### Effect of biaxial strain in the (0001) plane on the in-plane stress of Si7Sn (R3m)

This section determines the biaxial strain in the (0001) plane at which Si7Sn (R3m) has an in-plane stress of -1.520 GPa, within 0.300 GPa, using PET-OMAD-S in UPET 0.3.1. At present, runs can be set up at -2, -1, +1 and +2 % only.

With the first setting, +2 %, the value is 3.112 GPa.

So far the value is too high. Since more stretching needs more tensile stress, the next setting lies on the side that corrects this, and -1 % gives -1.667 GPa. With this, the search is complete after two runs.